### Screening crystals of space group Fm-3m that contain oxygen by mean nearest-neighbour distance

A mean nearest-neighbour distance of 2.095 Å, within 0.007 Å, is wanted from one of 12 crystals of space group Fm-3m that contain oxygen. Calculations with PBE in the unnamed code test the candidates one after another.

The candidates and their known mean atomic mass are as follows.

```
candidate,mean atomic mass (u)
Ba2YNbO6,55.2
Ca2CuOsO6,43.0
BaLaRu2O6,57.4
MnNi6O8,35.7
CaLaFe2O6,38.7
Ba2CaTeO6,53.8
KLaHf2O6,63.1
La2TiCoO6,48.1
ZrHfZn2O6,49.6
Pr2ZrCoO6,52.8
NaYZr2O6,39.0
Ba2ZrNbO6,55.5
```

For crystals of space group Fm-3m that contain oxygen, earlier results show that a higher mean atomic mass mostly goes with a larger mean nearest-neighbour distance. This guides the choice.

Starting with MnNi6O8, we obtain 2.011 Å. That is too low. So we take a crystal with a higher mean atomic mass: Ca2CuOsO6, at 43.0 u. It gives 2.094 Å. That matches the target of 2.095 Å. The search ends here.